### Matching a required elastic constant C44 within crystals that contain gallium

Candidates are taken from 8 crystals that contain gallium and calculated one by one with the unnamed code at the r2SCAN level, until one has an elastic constant C44 within 3 GPa of 20 GPa.

Table: mean nearest-neighbour distance per candidate, from earlier calculations.

| candidate | structure | mean nearest-neighbour distance (Å) |
|---|---|---|
| Ga2In5Sb7 | R3m | 2.7603 |
| GaIn6P7 | R3 | 2.4879 |
| Ga3AsN2 | I-4m2 | 2.0683 |
| GaIn6As7 | R3 | 2.5769 |
| Zn2GaPN4 | I-4 | 1.7862 |
| Ga2In5N7 | R3m | 2.0634 |
| Ga2In5As7 | R3m | 2.5601 |
| GaIn6Sb7 | R3 | 2.7735 |

For crystals that contain gallium, earlier results indicate that the elastic constant C44 is mostly lower where the mean nearest-neighbour distance is larger. Candidates are selected accordingly.

GaIn6P7 is calculated first. Result: 32 GPa. The value is too high. Ga2In5As7, whose mean nearest-neighbour distance is larger at 2.5601 Å, is calculated next and gives 28 GPa. A straight line through the last two results puts the target at a mean nearest-neighbour distance of about 2.7045 Å. Of the candidates left, Ga2In5Sb7 comes nearest, at 2.7603 Å, and it gives 21 GPa. This is the crystal being searched for, and the search ends.